Here the task is to find, among 9 crystals that contain oxygen, a crystal with a maximum zone-centre phonon frequency without LO shift of 873.5 cm⁻¹, within 10.0 cm⁻¹. The maximum zone-centre phonon frequency without LO shift is calculated in MACE 0.3.16 with MACE-MPA-0+D3(BJ), candidate by candidate. Below, each candidate is listed with its mean atomic mass, which is already known.

| candidate | structure | mean atomic mass (u) |
|---|---|---|
| ZnSnO2 | P4mm | 54 |
| Nb2PbAs2O9 | I4/mmm | 49 |
| Zr2GeO6 | C222 | 39 |
| BaSr4O5 | Immm | 57 |
| Sr3Nb2CdO9 | P-3m1 | 47 |
| CdSnO3 | R32 | 56 |
| ScInCdO4 | R3m | 48 |
| LaSc2GaO6 | R3 | 39 |
| YGaIn2O6 | R3 | 48 |

Earlier results for crystals that contain oxygen show that those with a higher mean atomic mass mostly have a lower maximum zone-centre phonon frequency without LO shift. This relation guides the choice among the candidates.

The search starts with YGaIn2O6, which gives 602.2 cm⁻¹.

The value falls short of the target, so the search moves to a lower mean atomic mass, taking Zr2GeO6 (39 u). Its result is 874.3 cm⁻¹.

The value matches 873.5 cm⁻¹ within the tolerance, so this is the crystal sought.